At which biaxial strain in the (001) plane does the mean nearest-neighbour distance of AlGa2As3 (Imm2) reach 2.4871 Å, within 0.0010 Å? Calculations with PBE in CP2K 2026.2 answer this. The calculations are limited to -1.5, -0.75, 0, +0.75 and +1.5 %.

Starting at −1.5 %, we obtain 2.4765 Å. Because stretching a crystal usually moves its atoms apart, a result that is too low points to −0.75 %. That run gives 2.4833 Å.

A straight line through the last two runs reaches the target near −0.33 %. The nearest available setting, 0 %, gives 2.4893 Å. Between the neighbouring settings −0.75 % and 0 % the result passes 2.4871 Å, but neither lies within tolerance. The best available is 0 %, giving 2.4893 Å. A linear estimate places the target at about −0.28 %.